## Setting the minimum direct gap of LiBC (P6_3/mmc) by variation of thickness of a film with (11-20) faces

Using PBE0@PBE in GPAW 26.7.0, runs on LiBC (P6_3/mmc) are made at several values of thickness of a film with (11-20) faces until the minimum direct gap comes to 2.48 eV, within 0.04 eV. The structures used here are those obtained from a relaxation with PBE. The accessible settings are limited to 4.1, 5.5, 6.9 and 8.2 Å, and the answer is therefore confined to these values.

The initial run at 5.5 Å returned 1.99 eV. As the value is too low and the direction is not yet known, a second point was calculated at 6.9 Å. The result was 2.31 eV.

The direction was correct but the step too small. Continuing to 8.2 Å gave 2.49 eV. The target is thus met within the tolerance, and the search concludes.